# Search over biaxial strain in the (0001) plane for a target mean nearest-neighbour distance in SiGePb2N4 (P3m1)

The question addressed here is what biaxial strain in the (0001) plane gives SiGePb2N4 (P3m1) a mean nearest-neighbour distance of 1.9254 Å, within 0.0010 Å. It is answered by a sequence of r2SCAN+rVV10 calculations in the unnamed code. Calculations are available only at the following settings: -1, 0, +1 and +2 %.

The first run, at 0 %, gives 1.9216 Å.

So far the result is too low. It is known that stretching a crystal usually moves its atoms apart. The search therefore moves to +2 %, which yields 1.9339 Å.

A straight line through the last two runs reaches the target at about +0.6 %. The nearest available setting is +1 %, which gives 1.9277 Å.

No available setting meets the tolerance. The target of 1.9254 Å lies between the results for the neighbouring settings 0 % and +1 %, but neither is close enough. The closer of the two is +1 %, with 1.9277 Å. Linear interpolation between the two results reaches the target at about +0.6 %.

The table that follows gathers all of the runs described above, in their original order.

| strain (%) | mean nearest-neighbour distance (Å) |
|---|---|
| 0 | 1.9216 |
| 2 | 1.9339 |
| 1 | 1.9277 |